Aim: to find the strain along [0001] under uniaxial stress at which the volume per atom of CoPt (R-3m) reaches 13.483 Å³, within 0.010 Å³. Method: MEAM calculations in LAMMPS. The available settings are limited to -4.5, -3, -1.5 and 0 %, and each run uses one of these.

The first run is made at -4.5 % and gives 13.424 Å³. The current result is too low. It is known that stretching a crystal usually gives it more volume, so the search moves to -1.5 %, where the value is 13.547 Å³.

A straight line through the last two runs reaches the target at about -3.1 %. The nearest available setting is -3 %, which gives 13.483 Å³. This is within the tolerance, and the search ends.